Of 10 nitrogen interstitials, one with a defect formation energy of 2.30 eV, within 0.10 eV, is sought. Each candidate is calculated in turn with PET-MAD-S 1.6 in UPET. Maximum shift of a host atom of the candidates, from earlier calculations:

```
candidate   crystal structure                            defect  max. shift of a host atom (Å)
Ti3TaAl8                   Cm  N interstitial, cell of 25 atoms                          0.075
Al5GaAs3N3               P3m1  N interstitial, cell of 49 atoms                          0.333
CoSi2                fluorite  N interstitial, cell of 49 atoms                          1.411
ScAlN2                   R-3m  N interstitial, cell of 33 atoms                          0.634
ScIrAs                  P-62m  N interstitial, cell of 28 atoms                          0.397
Nb2InC               P6_3/mmc  N interstitial, cell of 33 atoms                          0.225
Mg2AlB6                P6/mmm  N interstitial, cell of 37 atoms                          0.239
Ga2PN                     R3m  N interstitial, cell of 29 atoms                          0.654
PtIrSiGe               Pmc2_1  N interstitial, cell of 33 atoms                          0.450
NbN                   WC type  N interstitial, cell of 37 atoms                          0.671
```

Trend for nitrogen interstitials from earlier results: larger maximum shift of a host atom, mostly higher defect formation energy. The candidates are chosen accordingly. Run 1, the N interstitial in ScAlN2: 3.41 eV. Since the last result is too high, the next candidate has a smaller maximum shift of a host atom: the N interstitial in ScIrAs, at 0.397 Å, giving 0.58 eV. The last two results, joined by a straight line, place the target near a maximum shift of a host atom of 0.541 Å. The N interstitial in PtIrSiGe, with 0.450 Å, comes nearest and gives 2.30 eV. This crystal is the one sought, and the search ends.